Which of 13 crystals that contain zirconium has a volume per atom of 11.239 Å³, within 0.400 Å³? The volume per atom is calculated with PBEsol in SIESTA 5.4.2, one candidate at a time. The mean atomic mass is already known for each candidate and is listed in the following table.

| candidate | structure | mean atomic mass (u) |
|---|---|---|
| Zr2HfN3 | Immm | 67.2 |
| ZrHf2SnO8 | Pm | 57.9 |
| Zr3WN4 | Pm-3m | 64.2 |
| ZrTi3Si2Ge2 | Pmmm | 54.5 |
| PbZrO3 | Amm2 | 69.3 |
| Zr4CoAg | I422 | 88.6 |
| Ba2ZrHfTe6 | P-3m1 | 131.0 |
| ZrHfTi2Nb2N6 | C2 | 52.9 |
| ZrGe | rock salt | 81.9 |
| Zr4HfN5 | I4/mmm | 61.3 |
| ZrSi4GeN8 | C2/m | 27.7 |
| ZrSiC2 | P-4m2 | 35.8 |
| Zr3HfS8 | P-43m | 59.1 |

Earlier results for crystals that contain zirconium show that those with a higher mean atomic mass mostly also have a larger volume per atom, and this guides the choice among the candidates.

The first calculation, for Zr4CoAg, yields 19.082 Å³. The result exceeds the target, and the search turns to a lower mean atomic mass. The choice is ZrHf2SnO8, at 57.9 u, which yields 11.200 Å³. With this value close to 11.239 Å³, the search has found its crystal after two runs.